I looked for an elastic constant C44 of 201.5 GPa, within 7.0 GPa, among 11 crystals of three elements. Each candidate was calculated in turn, using PBEsol in the unnamed plane-wave code.

From earlier calculations, the candidates have the following volumes per atom.

```
candidate  structure  volume per atom (Å³)
ZrNbN           P3m1                  14.6
Zr3CN            R-3                  14.6
Li2TiAl      Heusler                  14.5
In2FeS4       spinel                  20.7
Al2PtIr       P4/mmm                  13.9
PtRhRu2         P4mm                  13.8
La6MgAl       P4/mmm                  30.3
Pb4Te3Se         R3m                  32.6
BaAgBi      P6_3/mmc                  32.0
Sc3Sb2S        P-3m1                  21.8
ZrTa6C7         R-3m                  11.2
```

Earlier results help here. For crystals of three elements, those with a larger volume per atom mostly show a lower elastic constant C44. So the volume per atom guides the search. The first run was for In2FeS4. It gave an elastic constant C44 of 39.0 GPa. That is too low, so I picked a crystal with a smaller volume per atom: ZrTa6C7, at 11.2 Å³. It gave 265.1 GPa. A linear estimate from the last two results points to a volume per atom near 13.9 Å³. The closest remaining candidate is Al2PtIr (13.9 Å³). The result was 97.7 GPa. The last two results, on a straight line, call for a volume per atom near 12.2 Å³. Among the remaining crystals, PtRhRu2 is closest with 13.8 Å³. Its result was 200.0 GPa. That matches 201.5 GPa within the tolerance. This is the one. It took four runs.